Among 16 crystals of space group C222, one with a volume per atom of 24.78 Å³ to within 0.60 Å³ is sought. Each candidate in turn is calculated with PBE in the unnamed code. Below, each candidate is listed with its mean atomic mass, which is already known.

| candidate | mean atomic mass (u) |
|---|---|
| Cr2MoSn6 | 101 |
| AuHgSn8 | 135 |
| Ta2NbGe6 | 99 |
| Si2GeO6 | 25 |
| TaNb2Ge6 | 89 |
| CoAuSn8 | 121 |
| Ge2Se6C | 70 |
| Zr2Ni2IrRuSi4 | 71 |
| ZnCoSn8 | 107 |
| Sn2CO6 | 38 |
| MgAuPb8 | 188 |
| ZrHfNb2O8 | 49 |
| Ga8AuSb | 88 |
| AuSn8Sb | 127 |
| Ta2NbSi2Ge4 | 89 |
| W2MoSn6 | 131 |

For crystals of space group C222, previous results indicate that the volume per atom is mostly larger where the mean atomic mass is higher. The search uses this to select candidates. The first candidate is MgAuPb8, whose volume per atom comes out as 30.83 Å³. The result is too high. The next candidate therefore has a lower mean atomic mass: AuHgSn8, at 135 u, which gives 27.28 Å³. A linear estimate from the last two results places the target near a mean atomic mass of 98 u. The closest remaining candidate is Ta2NbGe6, at 99 u, which yields 16.41 Å³. A straight line through the last two results puts the target at a mean atomic mass of about 127 u. Among the crystals left, AuSn8Sb comes nearest, with 127 u, and it gives 28.33 Å³. A straight line through the last two results suggests a mean atomic mass near 119 u. CoAuSn8, at 121 u, is the nearest remaining candidate and yields 24.53 Å³. With this result the search is complete after five runs, and this crystal is the one sought.